### Finding the biaxial strain in the (001) plane that gives In2AsP (Cm) a chosen volume per atom

For In2AsP (Cm), the task is to find the biaxial strain in the (001) plane at which the volume per atom equals 27.203 Å³ to within 0.060 Å³. The runs below are PBEsol calculations done in VASP. You may choose only among -0.8, 0, +0.8 and +1.6 %, since no other settings can be run.

As a starting point, we take 0 %. The result is 26.789 Å³.

We know that stretching a crystal usually gives it more volume. With the current value too low, this points to +0.8 % as the next setting, which gives 27.083 Å³.

The last step went the right way but not far enough. The next run goes further, to +1.6 %, and gives 27.385 Å³.

Neither +0.8 % nor +1.6 % gives a result within the tolerance, although 27.203 Å³ lies between their results and no setting exists between them. Of the two, +0.8 % is closer, with 27.083 Å³. If we draw a straight line between the two results, it meets the target at about +1.12 %.